Target maximum zone-centre phonon frequency without LO shift 869.80 cm⁻¹, tolerance 20.00 cm⁻¹, among 10 crystals of space group P3m1. Calculations one candidate at a time, SevenNet-l3i5 in SevenNet. Known in advance for all candidates: the mean atomic mass.

| candidate | mean atomic mass (u) |
|---|---|
| Al3CuIr | 67 |
| Zn4Te3Se | 90 |
| Si5SnPbC5 | 44 |
| TiRuCN | 44 |
| MgGeN2 | 31 |
| YScGaN3 | 41 |
| Hf3Al2W3C4 | 99 |
| HfVCN | 64 |
| MgHgSe2 | 96 |
| Si5SnC6 | 28 |

The choice of candidate relies on earlier results for crystals of space group P3m1, in which a higher mean atomic mass mostly came with a lower maximum zone-centre phonon frequency without LO shift.

1. Run 1: YScGaN3. Result 612.11 cm⁻¹.
2. A lower mean atomic mass should raise the result. Candidate Si5SnC6 (28 u) gives 881.98 cm⁻¹.

That matches the target within tolerance. The search ends with this crystal.